# Notes on biaxial strain in the (001) plane and the target volume per atom of LuZn (CsCl type)

Goal for LuZn (CsCl type): find the biaxial strain in the (001) plane that gives a volume per atom of 20.62 Å³, to within 0.02 Å³. Runs are done in CP2K 2026.2 at the rev-vdW-DF2 level. The available settings are -2.4, -1.6, -0.8 and 0 %, and no others can be run.

First run at 0 %: 20.75 Å³. So far the value is too high. Known from physics: stretching a crystal usually gives it more volume. Next run uses −0.8 % and gives 20.62 Å³. That is within the tolerance of the target, so the search stops here.